**Selection of a crystal with a prescribed mean nearest-neighbour distance from crystals of four elements**

The aim is to identify, among 11 crystals of four elements, a crystal whose mean nearest-neighbour distance is 2.60 Å to within 0.03 Å. Candidates are calculated one after another with PBE using VASP 6.6.1. The mean atomic mass, known for all candidates, is given in the table below.

```json
[
  {"candidate": "LuGaAg2O4", "structure": "P-1", "mean atomic mass (u)": 65.6},
  {"candidate": "Ba2LaTaO6", "structure": "C2/m", "mean atomic mass (u)": 69.1},
  {"candidate": "Al2NiAgRu", "structure": "I4mm", "mean atomic mass (u)": 64.3},
  {"candidate": "La2TlCdAg4", "structure": "P4/mmm", "mean atomic mass (u)": 128.3},
  {"candidate": "ZrTa2NbO8", "structure": "P-4m2", "mean atomic mass (u)": 56.2},
  {"candidate": "Ce2AlCo2As", "structure": "P4mm", "mean atomic mass (u)": 83.3},
  {"candidate": "Sc2GaInO6", "structure": "R32", "mean atomic mass (u)": 37.0},
  {"candidate": "BaSrZr2S6", "structure": "P-6m2", "mean atomic mass (u)": 60.0},
  {"candidate": "AlIn5Sb4As2", "structure": "P3m1", "mean atomic mass (u)": 103.2},
  {"candidate": "BaTi2PbO6", "structure": "Fm-3m", "mean atomic mass (u)": 53.6},
  {"candidate": "YCoIrSi2", "structure": "I-4m2", "mean atomic mass (u)": 79.2}
]
```

Among crystals of four elements, a higher mean atomic mass has mostly gone with a larger mean nearest-neighbour distance in earlier results, and the search uses this as a guide.

1. Calculated first, AlIn5Sb4As2 has a mean nearest-neighbour distance of 2.74 Å.
2. As the result exceeds the target, the next candidate should have a lower mean atomic mass. Ce2AlCo2As, with 83.3 u, yields 2.61 Å.

This crystal is the one that was sought, and the search ends here.